**Picking a crystal by formation energy among crystals that contain arsenic**

Using VASP 6.6.1 with PBEsol, candidates from 12 crystals that contain arsenic are calculated one by one until the formation energy matches −1.4083 eV/atom within 0.0500 eV/atom.

Each candidate's mean atomic mass is given below. It does not need to be calculated:

```
candidate            mean atomic mass (u)
AlGa3AsP3 (Amm2)                       50
Ga8AsP7 (R3)                           53
FeSbAs (Pmn2_1)                        84
BiAs (wurtzite)                       142
Al2Ga6As7P (P3m1)                      64
KAs4IO6 (P6/mmm)                       47
Li3AsO4 (Pmn2_1)                       20
Zn2AsHO5 (P-1)                         32
GaIn2As2P (P-4m2)                      80
Ga3In3As4P2 (Pm)                       76
Al3Ga2SbAs4 (I-4m2)                    64
AlGa2In3As6 (P3m1)                     80
```

For crystals that contain arsenic, the mean atomic mass and the formation energy mostly rise together in earlier results, with a higher mean atomic mass going with a higher formation energy. The choice below follows this. The search begins with AlGa3AsP3, whose formation energy is −0.4166 eV/atom. The result is too high, so the search moves to a lower mean atomic mass. For Li3AsO4, with 20 u, the value is −1.9871 eV/atom. Drawing a straight line through the last two results gives a mean atomic mass of about 31 u. The closest remaining candidate is Zn2AsHO5, at 32 u, which gives −1.3877 eV/atom. Here the search ends, since this is the crystal we wanted.